Objective: identify which of 13 crystals of space group R-3m has a volume per atom of 10.28 Å³, within 0.40 Å³. The volume per atom is calculated for one candidate at a time with MACE-MPA-0 in MACE. Each candidate is listed with its mean atomic mass, which does not need to be calculated.

| candidate | mean atomic mass (u) |
|---|---|
| TiSi5N8 | 21.5 |
| NbAl | 59.9 |
| Zr2HfNbO8 | 48.5 |
| LuCuO2 | 67.6 |
| HfTa | 179.7 |
| Sc2Hf2InN5 | 63.2 |
| MgCd2Ag4Sn | 99.9 |
| Hf8BN3O4 | 96.5 |
| NaCrSe2 | 58.2 |
| Co2Ni3O5 | 37.4 |
| MgAg | 66.1 |
| Ti3Nb2N5 | 39.9 |
| CaLi4ZnSn2 | 46.3 |

Selection rule, valid for crystals of space group R-3m: a higher mean atomic mass mostly indicates a larger volume per atom, according to earlier results. Candidate 1: TiSi5N8. Calculated volume per atom: 8.92 Å³. Since the value falls short of the target, the search moves to a higher mean atomic mass. Ti3Nb2N5, at 39.9 u, gives 10.06 Å³. This is the crystal that was looked for. No further candidates are examined.